## Which strain along [1-100] under uniaxial stress gives GaN (wurtzite) the wanted transverse strain

Using UPET with PET-MAD-S 1.6, we vary the strain along [1-100] under uniaxial stress for GaN (wurtzite) until its transverse strain comes to -0.532 %, within 0.060 %. We can run the calculation at -2.4, -1.2, +1.2 and +2.4 %, but not at any other setting.

We start at +1.2 % and obtain -0.284 %.

Setting +2.4 % is tried next and gives -0.557 %. The choice follows from the last result being too high, since a crystal that is stretched in one direction usually shrinks across it.

The result is close enough to -0.532 %, and no further runs are needed.

Exactly -0.532 % would occur at about +2.29 %, interpolated between the runs.